For ZrHfSiO6 (P2), which pressure gives a volume per atom of 20.486 Å³, to within 0.020 Å³? Calculations with PBEsol, run in Quantum ESPRESSO, will tell us. Calculations can only be run at the following settings: 0, 0.5, 1, 1.5 and 2 GPa.

At 0 GPa, the first calculation gives 20.745 Å³. Our value is too high. It is known that pressure lowers the volume per atom, so the search continues with 1 GPa. This gives 20.499 Å³. This result is close enough to the target, so no further runs are needed.